Search of films with (10-10) faces for a given electron affinity

Which of 10 films with (10-10) faces has an electron affinity of 3.03 eV, within 0.08 eV? The electron affinity is calculated with PBEsol in GPAW, one candidate at a time. The crystal structures were relaxed beforehand with PBE. The band gap of each candidate is known from earlier calculations:

```
candidate        crystal structure                     film  band gap (eV)
HfTiC2(10-10)                 R-3m                    3.7 Å          0.401
CdTe(10-10)               wurtzite                    8.1 Å          1.405
CsInI2(10-10)                P-3m1                   13.4 Å          2.404
Zn4S3O(10-10)                    –   13 Å, O at the surface          1.519
Al5GaAs6(10-10)               P31m                   12.1 Å          1.289
Li4Cl3F(10-10)                   –   14 Å, F at the surface          5.700
Cd3Te2Se(10-10)                  –  12 Å, Se at the surface          1.083
CdSe(10-10)               wurtzite                   15.2 Å          0.928
SiC(10-10)                  P6_3mc         10.7 Å, H-capped          2.448
LiMgP(10-10)                 P-62m                   11.3 Å          0.550
```

The choice is guided by earlier results for films with (10-10) faces: where the band gap is larger, the electron affinity is mostly smaller. First candidate: SiC(10-10), giving 2.52 eV. Too low. Next is Zn4S3O(10-10), whose band gap is smaller at 1.519 eV, giving 4.15 eV. The last two results, joined by a straight line, reach the target at a band gap of about 2.157 eV. Of the remaining crystals, CsInI2(10-10) with 2.404 eV is closest. It gives 2.78 eV. Search ended without a match after three runs. From the results and the search rule, the wanted crystal should have a band gap between 1.519 eV and 2.404 eV, but no untried candidate falls in that range. Closest result: CsInI2(10-10), at 2.78 eV.